Runs in GPAW 26.7.0 with PBEsol are used to find the pressure at which the density of TaNbO4 (Cmmm) comes to 8.284 g/cm³, to within 0.010 g/cm³. Calculations are limited to 0, 3, 6 and 9 GPa.

The search begins at 6 GPa, which gives 8.201 g/cm³. So far the result is too low. It is known that pressure raises the density. The search therefore moves to 9 GPa, which gives 8.286 g/cm³.

The result is within the tolerance. The search is complete after two runs. Exactly 8.284 g/cm³ would lie at roughly 8.93 GPa, by interpolation between runs.